Goal: a substitution energy of 6.4 eV, within 0.2 eV. Candidates: 9 sulfur-doped crystals that contain fluorine. Method: PBEsol in Quantum ESPRESSO 7.5, one candidate per run. Earlier calculations give the distance to the site's neighbours of each candidate. The table lists them.

| candidate | crystal structure | defect | mean distance to neighbours (Å) |
|---|---|---|---|
| LiF | wurtzite | S-doped, cell of 36 atoms | 2.34 |
| PbBrF | P4/nmm | S-doped, cell of 24 atoms | 3.34 |
| CaF2 | fluorite | S-doped, cell of 24 atoms | 2.57 |
| SrSnF4 | R-3m | S-doped, cell of 24 atoms | 2.68 |
| LiHF2 | R-3m | S-doped, cell of 32 atoms | 1.48 |
| Cs2IF | P4/mbm | S-doped, cell of 32 atoms | 3.98 |
| Al2GaF9 | Cmmm | S-doped, cell of 24 atoms | 2.21 |
| Ba2HF3 | R3m | S-doped, cell of 24 atoms | 2.87 |
| SrF2 | fluorite | S-doped, cell of 24 atoms | 2.70 |

Among sulfur-doped crystals that contain fluorine, earlier results link distance to the site's neighbours and substitution energy. A larger distance to the site's neighbours mostly means a lower substitution energy. We pick candidates on that basis. The calculation for S-doped PbBrF comes first. It gives a substitution energy of 2.5 eV. Below the target. The next candidate, S-doped Al2GaF9, has a smaller distance to the site's neighbours of 2.21 Å. It gives 6.9 eV. From the last two results, a straight line points to a distance to the site's neighbours near 2.34 Å. S-doped LiF is nearest among the rest, at 2.34 Å. It gives 6.5 eV. So this is the crystal we wanted. It meets 6.4 eV.